**Which pressure gives Cs2NbCuSe4 (Fddd) the wanted mean nearest-neighbour distance**

I looked for the pressure that gives Cs2NbCuSe4 (Fddd) a mean nearest-neighbour distance of 2.709 Å, allowing 0.001 Å either way. The calculations use PBEsol in the unnamed code. The available runs cover 0, 0.5, 1 and 1.5 GPa and nothing in between.

At 0 GPa the result is 2.720 Å.

At this point the value was too high, and it is known that pressure usually brings the atoms closer together. Following that, I tried 0.5 GPa, which gave 2.709 Å.

That is close enough, so no further runs were needed.